Using PET-OMat-S in UPET 0.3.1, we look for the pressure that gives SiGe3O8 (Immm) a change in volume per atom of -2.1 %, within 0.1 %. We are restricted to the settings 1.5, 3, 4.5 and 6 GPa, since these are the only ones for which calculations can be run.

The search starts at 1.5 GPa, where the calculation gives -0.7 %. The first run used a setting at one end of the available range, and its value came out too high. Only the settings on one side of it therefore remain, and the next is 3 GPa, which gives -1.4 %. By a linear estimate from the two latest runs the target lies at about 4.5 GPa, so the next run is made at 4.5 GPa, the nearest setting available. It gives -2.1 %. This lies within the tolerance of the target, so the search ends after three runs.